The aim here is to find the strain along [100] under uniaxial stress at which ScCu2PS2 (I4/mmm) has a mean nearest-neighbour distance of 2.385 Å, within 0.001 Å, using PBEsol calculations in VASP 6.6.1. Only the settings -3, -2, -1 and 0 % are available for runs in this workflow.

At 0 %, the initial run yields 2.392 Å.

At this point the result is too high. It is known that stretching a crystal usually moves its atoms apart, so the search moves to −2 %, obtaining 2.386 Å. The result is close enough to 2.385 Å, and the search stops here after two runs.